Calculations with rev-vdW-DF2 in VASP are used to find the strain along [100] under uniaxial stress at which WMo3Te8 (Imm2) attains a transverse strain of 0.18 %, to within 0.02 %. Runs can be carried out at -1, -0.5, +0.5 and +1 %, and at no other setting.

The search begins at -0.5 %, where the result is 0.09 %. The value obtained so far is too low. Since a crystal that is stretched in one direction usually shrinks across it, the next run uses -1 %, which gives 0.19 %. This satisfies the tolerance, which concludes the search. The runs, interpolated, indicate that 0.18 % is met exactly at about -0.950 %.